**Screening crystals of three elements for a target maximum zone-centre phonon frequency without LO shift**

One candidate at a time, the maximum zone-centre phonon frequency without LO shift of 11 crystals of three elements is calculated with HSE06 in the unnamed plane-wave code until one comes to 187 cm⁻¹ within 30 cm⁻¹.

The table sets out the volume per atom of every candidate, as known from earlier calculations.

| candidate | volume per atom (Å³) |
|---|---|
| ScZnAu6 (P4/mmm) | 17.51 |
| Ta6As5P (P-62m) | 16.92 |
| Nb2CuSi2 (Immm) | 14.46 |
| Y3Zn2Pd (P4/mmm) | 22.55 |
| MgGeP2 (I-42d) | 22.03 |
| NiCu4Sn (C2) | 13.22 |
| Zn2AlCu5 (I4/mmm) | 12.75 |
| NbV2C (Cmcm) | 11.65 |
| LaWO4 (Cmmm) | 14.34 |
| InCuAu2 (I4/mmm) | 17.16 |
| ScTaO4 (Cmc2_1) | 12.67 |

Among crystals of three elements, a larger volume per atom has mostly gone with a lower maximum zone-centre phonon frequency without LO shift in earlier results. The choice follows this.

Starting with MgGeP2, the calculated maximum zone-centre phonon frequency without LO shift is 393 cm⁻¹. Above target. Next is Y3Zn2Pd, whose volume per atom is larger, at 22.55 Å³. It returns 171 cm⁻¹. The result is close enough to the target, and the search among crystals stops here.